### Density of ScGeBiTe4 (I-4m2) as a function of strain along [001] under uniaxial stress

For ScGeBiTe4 (I-4m2), the strain along [001] under uniaxial stress is varied until the density is within 0.008 g/cm³ of 6.308 g/cm³. All runs use PBEsol in the unnamed code. Runs exist for 0, +1, +2 and +3 % only. Other settings are not covered.

Run 1: 0 %, result 6.475 g/cm³. +1 % is chosen next. The value so far is too high, and stretching a crystal usually lowers its density. The run with +1 % gives 6.418 g/cm³.

A linear estimate based on the last two runs gives +2.9 %. The closest available setting is +3 %. It yields 6.312 g/cm³. This is within the tolerance, and the search ends.